## Adjusting the biaxial strain in the (110) plane until Ba2ZrTiO6 (P4/mmm) has the required strain normal to the plane

Goal: find the biaxial strain in the (110) plane at which Ba2ZrTiO6 (P4/mmm) has a strain normal to the plane of -0.7 % (±0.1 %). All runs used rigid-ion Morse in LAMMPS. Runs are only available at -2, -1, +1 and +2 %.

First run at -1 %, result 0.7 %. So far the result is too high. Because a crystal that is stretched in a plane usually gets thinner across it, the setting moves to +2 %, which gives -1.3 %. Drawing a straight line through the last two results gives about +1.1 %. At +1 %, the closest setting, the result is -0.7 %. This is within the tolerance, and the search is done.